We want the biaxial strain in the (001) plane at which the mean nearest-neighbour distance of GaIn3SbAs3 (Pmm2) comes to 2.600 Å, give or take 0.001 Å. Calculations with PBEsol in VASP should tell us. For this study, runs are limited to -1, 0, +1 and +2 %, with nothing in between.

The first run, at 0 %, gives 2.609 Å.

So far the result is too high. We know that stretching a crystal usually moves its atoms apart, so that points to -1 % as the next setting. It gives 2.600 Å.

Good enough: it is inside the tolerance band around 2.600 Å, so no further runs are needed.